Screening crystals that contain sulfur for a specified minimum direct gap

Among 13 crystals that contain sulfur, we seek a minimum direct gap of 1.329 eV, allowing a deviation of 0.200 eV. Calculations with TPSS in VASP proceed one candidate at a time. All structures enter these calculations after a prior relaxation with PBEsol.

The table below gives the known mean atomic mass of each candidate.

| candidate | mean atomic mass (u) |
|---|---|
| Pb5Te2Se2S (Imm2) | 148 |
| Ag5AsS4 (Cmc2_1) | 74 |
| ZrHfS4 (Pc) | 66 |
| BaSO3 (P2_1/m) | 43 |
| MgZn3SeS3 (Cm) | 49 |
| AlGa2InS6 (R3) | 47 |
| Ge3SnS4 (Cm) | 58 |
| CdHgS2 (P-4m2) | 94 |
| Mg5Cd3S8 (P-42m) | 45 |
| Ag5BiS4 (Cmc2_1) | 88 |
| SrSO3 (P2_1/m) | 34 |
| Zn2SeS (R3m) | 60 |
| MgCd2S3 (P3m1) | 58 |

The choice of the next candidate follows a trend seen in earlier results for crystals that contain sulfur: a higher mean atomic mass mostly comes with a smaller minimum direct gap. The first candidate is Pb5Te2Se2S, and its minimum direct gap comes out as 0.312 eV. Since the result falls short of the target, the next candidate has a lower mean atomic mass. We take CdHgS2 (94 u) and find 0.459 eV. Too low a value calls for a lower mean atomic mass. With 74 u, Ag5AsS4 fits, and its calculation yields 0.835 eV. The value lies below the target. We therefore choose ZrHfS4, with a lower mean atomic mass of 66 u, and obtain 1.372 eV. Here the result agrees with the target of 1.329 eV, which identifies this crystal as the one sought.